Which of 12 sheets that contain tin has a band gap of 4.362 eV, to within 0.070 eV? To answer this, the band gap is calculated for one candidate at a time, with r2SCAN+D3(BJ) in the unnamed code.

For each candidate, the mean nearest-neighbour distance is already known from previous calculations. These values are collected below.

```
candidate            form  mean nearest-neighbour distance (Å)
ZnSnSe2      single layer                                 2.55
MgSn5O6          2 layers                                 2.12
Sn2SeS3          4 layers                                 2.59
VSnS4        single layer                                 2.43
GeSn2Se5S        2 layers                                 2.59
SnF4             4 layers                                 1.94
ZrHfSn2S8        2 layers                                 2.54
CdSn5O6      single layer                                 2.16
Sn4Se7S      single layer                                 2.67
Sn4Te3Se2S3  single layer                                 2.69
Sn3Se5S      single layer                                 2.66
Sn3TeSe8         2 layers                                 2.72
```

Since earlier results for sheets that contain tin show the band gap mostly to be smaller when the mean nearest-neighbour distance is larger, the candidates are chosen with this in mind.

The first candidate is Sn4Se7S, whose band gap comes out as 1.119 eV. As the result lies below the target, the next choice is SnF4, with a smaller mean nearest-neighbour distance of 1.94 Å. It gives 4.372 eV. This crystal meets the requirement, and the search is complete.